Using r2SCAN in VASP, the volume per atom is calculated for candidates from a set of 16 crystals that contain molybdenum, one after another, until one reaches 16.090 Å³ within 0.300 Å³. The mean atomic mass of each candidate is already known and is listed in the table below.

\begin{tabular}{lrr}
\hline
candidate & structure & mean atomic mass (u) \\
\hline
HfTiMo2Si4 & Pm & 66 \\
Nb3AlAgMo3 & Pmm2 & 88 \\
WMo2Si6 & C222 & 60 \\
PtWMo2 & P4/mmm & 143 \\
Ti2Mo2CN3 & Imm2 & 43 \\
MoB4 & Immm & 28 \\
AlCuMo2Se8 & P2 & 76 \\
Zr3Ru2MoSi3 & Amm2 & 73 \\
TiRuMo2CN & Imm2 & 61 \\
Ti2Nb3Mo3 & Pmm2 & 83 \\
Mo2AsP & P-6m2 & 74 \\
HfTi2MoSi8 & Pm & 50 \\
WMoSiGe & Pmm2 & 95 \\
NbMoAs4 & Cm & 81 \\
WMo & Ama2 & 140 \\
NbMo2 & cubic Laves & 95 \\
\hline
\end{tabular}

Earlier results for crystals that contain molybdenum indicate that the mean atomic mass and the volume per atom mostly rise together. Candidates with a higher mean atomic mass are therefore expected to have a larger volume per atom.

The first calculation is made for NbMo2 and yields 17.132 Å³. The result lies above the target, so the search turns to Ti2Nb3Mo3, whose mean atomic mass of 83 u is lower. Its calculated value is 16.638 Å³. A straight line through the last two results places the target at a mean atomic mass of about 70 u. Of the remaining candidates, Zr3Ru2MoSi3 comes nearest, with 73 u, and it gives 16.097 Å³. This is close enough to the target of 16.090 Å³, and the search among the crystals ends here.